## Searching films that contain platinum for a given ionisation energy

In this exercise we search among 12 films that contain platinum for one whose ionisation energy is 5.1 eV within 0.1 eV. Each candidate is calculated in turn with PBEsol in GPAW.

We start from what earlier calculations have already established, namely the mean nearest-neighbour distance of each candidate, given in the table that follows.

```
candidate          crystal structure    film  mean nearest-neighbour distance (Å)
PtGeO3(010)                       Cc   5.9 Å                               1.8686
PtTe2(10-10)               CdI2 type   3.5 Å                               2.6145
PtS(101)                    P4_2/mmc  12.1 Å                               2.2747
CrPtTe4(10-10)                 P-3m1   3.4 Å                               2.6253
K2PtC2(11-20)                  P-3m1  10.2 Å                               2.0235
PdPtTe4(001)                  P2_1/c   6.6 Å                               2.6745
Pt2GeCO2(010)                     Pc  10.8 Å                               1.6565
PtTeSe(11-20)                   P3m1   3.9 Å                               2.5017
ZrPtGe(110)             half-Heusler  10.8 Å                               2.5886
PdPtSe2S2(001)                P2_1/c  11.2 Å                               2.2802
Hf2NiPtGe2(11-20)                R3m   8.4 Å                               2.4737
PtF4(100)                       Fdd2  13.9 Å                               1.9037
```

Earlier results for films that contain platinum show that mean nearest-neighbour distance and ionisation energy mostly move in opposite directions, so that a larger mean nearest-neighbour distance tends to go with a smaller value of ionisation energy. We use this to guide the choice among the candidates.

The search opens with PtTeSe(11-20), whose ionisation energy is 4.2 eV. That falls short, so we pick a candidate with a smaller mean nearest-neighbour distance, namely PdPtSe2S2(001) (2.2802 Å), which yields 5.1 eV. With this result the search ends, since the crystal matches the target of 5.1 eV.